Which pressure puts the density of SiO2 (Pa-3) where we want it

At what pressure does SiO2 (Pa-3) reach a density of 4.60 g/cm³, to within 0.01 g/cm³? Calculations with PBEsol in the unnamed code can settle this. Only the following settings are available for the runs: 0, 1.5, 3 and 6 GPa.

A first calculation at 0 GPa comes out at 4.52 g/cm³. At this point the result is too low. The physics helps here: pressure raises the density. So 3 GPa is the sensible next step, and it returns 4.56 g/cm³. Fitting a straight line to the last two runs suggests 6.0 GPa. The closest setting on offer is 6 GPa, and the result is 4.60 g/cm³. That meets the target within the tolerance, and the search ends here.